Finding the pressure at which K2ReCl2F4 (P4/mmm) has the desired lattice parameter a

This search concerns K2ReCl2F4 (P4/mmm): which pressure brings its lattice parameter a to 4.158 Å, within 0.009 Å? Each run is a calculation with PBE in VASP. Runs can be carried out at the following settings only: 0, 1.5, 3, 4.5 and 6 GPa.

The initial run at 3 GPa gives a value of 4.209 Å.

The value obtained is too high. Physically, pressure usually shortens the lattice parameters. The search accordingly proceeds to 4.5 GPa, with a result of 4.186 Å.

From a straight line through the last two points, about 6.3 GPa is expected to meet the target. The nearest setting is 6 GPa, and it gives 4.159 Å.

The result lies within the tolerance of the target value, so the search is complete after three runs.